We look for the strain along [001] under uniaxial stress that brings the uniaxial stress of Si2C3 (I-4m2) to 5.0 GPa, with a tolerance of 1.0 GPa, using r2SCAN calculations in VASP. Calculations can only be run at the following settings: -2.4, -1.2, +1.2 and +2.4 %.

Starting at +2.4 %, we obtain 11.0 GPa. The current value is too high, and more stretching needs more tensile stress. This points towards -1.2 %, where the result is -5.3 GPa. From a straight line through the two most recent points, the target lies near +1.1 %. At +1.2 %, the nearest available setting, the result is 5.4 GPa. As this falls within the tolerance, we stop the search, having made three runs in total.